The target was a density of 6.25 g/cm³ for LuSc5Ta2O14 (C2), with a tolerance of 0.02 g/cm³, and the setting to find was the biaxial strain in the (001) plane. All runs used PBEsol in VASP 6.6.1. I was limited to runs at 0, +1.2, +2.4 and +3.6 %, so no intermediate settings were tried.

My first run was at 0 %. It gave 6.40 g/cm³. The result so far was too high, and stretching a crystal usually lowers its density. That pointed to +2.4 % as the next setting, which gave 6.21 g/cm³.

The target lay between the results at 0 % and +2.4 %, so the next run was at +1.2 %, between the two. It gave 6.31 g/cm³. I stopped once it was clear that no setting would work. +1.2 % and +2.4 % are neighbours, and their results enclosed 6.25 g/cm³, but neither came within the tolerance. A straight line through the two results crosses the target at about +1.9 %. The closest actual result was 6.21 g/cm³, for +2.4 %.

Below is the full list of runs, in the same order as they were made.

```
strain (%)	density (g/cm³)
0	6.40
2.4	6.21
1.2	6.31
```